**Selection from crystals that contain zinc for a given elastic constant C12**

Looking among 11 crystals that contain zinc for an elastic constant C12 of 182.8 GPa within 6.0 GPa. Elastic constant C12 is calculated for one candidate at a time, with HSE06 in the unnamed code.

From earlier calculations, the candidates have the following mean nearest-neighbour distances.

| candidate | structure | mean nearest-neighbour distance (Å) |
|---|---|---|
| Zn2AlAgTe4 | I-42m | 2.66 |
| ZnAl2Te4 | P-42m | 2.64 |
| Zn2Ge | antifluorite | 2.61 |
| Zn2Ni6C | Fm-3m | 2.00 |
| ZrZnN2 | P3m1 | 2.04 |
| ZnS | wurtzite | 2.35 |
| ZnSnO3 | R3c | 2.01 |
| Y3ZnN | Pm-3m | 2.58 |
| HfZn2SiO6 | R3 | 1.86 |
| Zn2SiSnO6 | R3 | 1.86 |
| Y3Zn2Ag | P4/mmm | 3.11 |

The choice is guided by earlier results for crystals that contain zinc: where the mean nearest-neighbour distance is larger, the elastic constant C12 is mostly lower.

First candidate: Y3Zn2Ag, elastic constant C12 48.5 GPa. The result is too low, so ZrZnN2 follows, its mean nearest-neighbour distance smaller at 2.04 Å. Result 138.8 GPa. The value lies below the target, and a candidate with a smaller mean nearest-neighbour distance is taken: HfZn2SiO6 (1.86 Å), which gives 179.1 GPa. This crystal lies within tolerance of the target, and the search is complete.